## Data for crystals that contain bismuth: locating a given linear thermal expansion coefficient at 300 K

Calculations with PBEsol in VASP 6.6.1 are used to find, among 14 crystals that contain bismuth, one whose linear thermal expansion coefficient at 300 K is 27.62 ×10⁻⁶/K within 0.40 ×10⁻⁶/K. Candidates are taken one at a time.

Earlier calculations provide the bulk modulus of every candidate, as listed in the following table.

```
candidate,structure,bulk modulus (GPa)
K4CdBi2,R-3m,12
YNiBi,half-Heusler,91
BiPO4,I4_1/a,150
CsBiS2,R-3m,41
AgBiTe2,R-3m,59
LuNiBi,half-Heusler,95
Sr5CaBi2N2,I4/mmm,49
Mg3Bi2,P-3m1,40
RbBiS2,R-3m,42
InBiTe2,R-3m,38
MgCuBi,half-Heusler,65
Ca2Bi,I4/mmm,34
Mg4Ag4BiSb3,P-43m,65
KSnBi,P6_3mc,21
```

Earlier results for crystals that contain bismuth show that those with a higher bulk modulus mostly have a smaller linear thermal expansion coefficient at 300 K. This trend, which holds for crystals that contain bismuth, guides the choice of candidates.

The first candidate is AgBiTe2, with a linear thermal expansion coefficient at 300 K of 18.66 ×10⁻⁶/K. This is too low, so the next candidate has a lower bulk modulus: K4CdBi2, with 12 GPa. It gives 27.66 ×10⁻⁶/K. The search therefore ends here, after two runs, with this crystal as the answer.